**Searching among crystals that contain sulfur for a given band gap**

This section searches 10 crystals that contain sulfur for a crystal with a band gap of 1.74 eV, to within 0.07 eV. Each candidate in turn is calculated in VASP 6.6.1 with PBE.

Earlier calculations give the formation energy of each candidate, as listed in the following table.

```
candidate          formation energy (eV/atom)
Li2Pd3SN8 (R-3m)                         0.82
MnCrS4 (Cmmm)                           −0.39
NaBiSeS (Pmn2_1)                        −0.58
GeBi2Te3S (Imm2)                        −0.06
Li4SnS3O (Cmc2_1)                       −1.22
HfPbS3 (Pnma)                           −1.16
BaLi2S2 (P-3m1)                         −1.61
W3S8 (Cmmm)                             −0.14
BaSrGe2S6 (P-6m2)                       −0.86
Na2Sb2TeS3 (Cm)                         −0.58
```

For crystals that contain sulfur, earlier results link a higher formation energy to a smaller band gap in most cases. The choice of the next candidate follows this rule.

The first candidate is BaSrGe2S6, whose band gap comes out at 0.00 eV. With the last value too low, BaLi2S2 is taken next, as its formation energy (−1.61 eV/atom) is lower. The calculation yields 2.81 eV. Drawing a straight line through the last two points, one expects the target at a formation energy of roughly −1.32 eV/atom. The nearest remaining crystal is Li4SnS3O, with −1.22 eV/atom, which yields 1.75 eV. Here the target of 1.74 eV is met, and the crystal in question has been found after three runs.